Target: a maximum zone-centre phonon frequency without LO shift of 381.81 cm⁻¹ for MgCdSeS (P3m1), within 2.00 cm⁻¹. Variable: pressure. Method: PBEsol in VASP. For this search, runs are limited to 0, 1.5, 3 and 6 GPa.

Starting point: 3 GPa, with a result of 357.86 cm⁻¹.

Too low. A second run at 6 GPa is needed to see which way the value moves. It gives 381.03 cm⁻¹.

With this result inside the tolerance of the target, the search is complete.